Among 11 crystals of space group P-42m, we want one with a band gap of 2.058 eV, give or take 0.100 eV. The calculations use HSE06 in VASP and treat one candidate per run. We did not relax the structures with the same method: that step was done with PBEsol. To guide the choice, here is the mean atomic mass of every candidate, known before the search.

| candidate | mean atomic mass (u) |
|---|---|
| HfGe3O8 | 43.7 |
| InAgO | 79.6 |
| LaScAl4Bi2O12 | 45.1 |
| ZrTi3O8 | 30.2 |
| Al4Sb2AsP | 57.2 |
| TaNbCu6Se8 | 80.4 |
| CdHg5Sb4 | 160.2 |
| Zn5CdSb4 | 92.6 |
| ZrHf2TiSe8 | 94.0 |
| Zn4Te2SeS | 78.5 |
| Li2AuAsO4 | 43.7 |

In earlier results for crystals of space group P-42m, the band gap has mostly been smaller where the mean atomic mass is higher, so the mean atomic mass serves as a guide for picking candidates.

The search begins with ZrTi3O8, whose band gap is 4.043 eV. The result is above the target. We move to a crystal with a higher mean atomic mass, InAgO at 79.6 u, and obtain 0.000 eV. A linear estimate based on the last two results points to a mean atomic mass of about 54.5 u. The nearest candidate still available is Al4Sb2AsP, with 57.2 u. It gives 1.326 eV. Drawing a straight line through the last two results, we expect the target near a mean atomic mass of 44.8 u. The closest remaining candidate is LaScAl4Bi2O12 at 45.1 u, which gives 3.709 eV. After four runs, the workflow stops without finding a suitable crystal. The earlier results and the search rule point to a mean atomic mass between 45.1 u and 57.2 u. No candidate left to try lies in that interval, and the nearest value we obtained was 1.326 eV, for Al4Sb2AsP.